To see where the lattice parameter a of CuRuWMo (Pmm2) comes to 2.7341 Å within 0.0020 Å, I varied the pressure and calculated each case with PBEsol in VASP. Runs are possible only at 0, 2.5, 5, 7.5 and 10 GPa.

My first run, at 7.5 GPa, gave 2.7182 Å.

The value so far was too low. Since pressure usually shortens the lattice parameters, I knew which side to go to, and the next run at 2.5 GPa gave 2.7336 Å. Close enough to the target, so I stopped here.